I want to find which of 13 crystals of space group R32 has a maximum zone-centre phonon frequency without LO shift of 129.85 cm⁻¹, within 20.00 cm⁻¹. I calculate the maximum zone-centre phonon frequency without LO shift one candidate at a time with PET-OMat-S in UPET.

I list the volume per atom of each candidate here, as known from earlier calculations.

| candidate | volume per atom (Å³) |
|---|---|
| LiNb2AgO6 | 11.92 |
| V2In3As3 | 20.28 |
| Zr3Ta2Al | 20.23 |
| BaGa2SnO6 | 12.45 |
| Mg3V2As3 | 17.77 |
| V2Ga3As3 | 16.93 |
| LaTi2PbO6 | 12.52 |
| V2Al3As3 | 15.89 |
| SrTiBi2O6 | 16.82 |
| SrTiIn2O6 | 13.88 |
| Ti3Ta3Al2 | 17.13 |
| Au5Sb | 19.17 |
| AlAu5 | 17.45 |

In earlier results for crystals of space group R32, the volume per atom and the maximum zone-centre phonon frequency without LO shift mostly move in opposite directions, with a larger volume per atom usually meaning a lower maximum zone-centre phonon frequency without LO shift. This guides my choice.

My first calculation is for BaGa2SnO6. The result is 696.20 cm⁻¹.

The result is too high. Next is Au5Sb, whose volume per atom is larger at 19.17 Å³, and it gives 126.41 cm⁻¹.

So this is the one, found after two runs.